# Adjusting the biaxial strain in the (001) plane to set the maximum zone-centre phonon frequency without LO shift of TiO2 (I4_1/amd)

For TiO2 (I4_1/amd), the aim was to find the biaxial strain in the (001) plane at which the maximum zone-centre phonon frequency without LO shift came to 583.38 cm⁻¹, to within 4.00 cm⁻¹. This was done by calculations with PBEsol, using VASP. Calculations could be performed at -1.6, -0.8, 0, +0.8 and +1.6 %, and at these settings alone.

The search began at 0 %, where the value came out at 621.59 cm⁻¹. As the result lay above the target and the direction was not yet known, a second run was made at +0.8 %. This gave 602.00 cm⁻¹. By a linear estimate through the last two points, the target lay at about +1.56 %. At +1.6 %, the nearest setting that could be used, the result was 583.35 cm⁻¹. This lay within the tolerance of the target, and the search ended there after three runs.